At what isotropic strain does the width of the top valence band of CdSe (wurtzite) come to 1.87 eV, to within 0.01 eV? I looked for it with PBEsol, run in the unnamed code. At the moment the only settings I can compute are -3, -2.4, -1.8, -1.2, -0.6 and 0 %.

Starting at 0 %, I got 1.75 eV. Since the first run already used a setting at the end of the range, there was nowhere to go but back. Its value had been too low. I moved to -1.2 %. That run gives 1.87 eV. This is close enough to 1.87 eV. The search ends after two runs.